The task is to find, among 15 crystals of three elements, a crystal with an effective electron mass of 0.23 mₑ to within 0.01 mₑ. Each candidate is calculated in turn with BLYP in SIESTA. Before these calculations, the structures had been relaxed with r2SCAN.

The table below gives the band gap of each candidate, taken from earlier calculations.

```
candidate                  band gap (eV)
YAl5N6 (P4/mmm)                      0.7
B2SbP (R3m)                          0.6
HfPbO3 (cubic perovskite)            2.5
SnSiO4 (P-3m1)                       1.6
SiGeO4 (P-3m1)                       3.7
Ba2Bi2O5 (P2_1/c)                    2.0
BaSr2Cl6 (P-6)                       4.7
Ca2SnO4 (Pbam)                       2.9
Ca2PbO4 (Pbam)                       1.6
Al5GaN6 (P4/mmm)                     2.6
Ca2GeO4 (Pbam)                       2.9
Al5InN6 (P4/mmm)                     2.2
TiSiO4 (P-3m1)                       3.3
Mg2Zn3O5 (Imm2)                      1.9
SnPbO3 (cubic perovskite)            1.1
```

Earlier results for crystals of three elements show that those with a larger band gap mostly have a larger effective electron mass, and this guided the choice of candidates.

The search starts with HfPbO3, for which the effective electron mass is 0.28 mₑ. This is too high, so a crystal with a smaller band gap comes next: Ba2Bi2O5, whose band gap is 2.0 eV. It gives 0.58 mₑ. The result for Ba2Bi2O5 moved away from the target, against the rule of thumb, so the band gap is not all that counts. The search continues. To bring the result down, we choose a crystal with a smaller band gap, YAl5N6 at 0.7 eV, which gives 0.18 mₑ. A linear estimate from the last two results places the target near a band gap of 0.9 eV, so we take SnPbO3, the closest remaining candidate at 1.1 eV, which yields 0.23 mₑ. The search thus ends with this crystal as the one that was sought.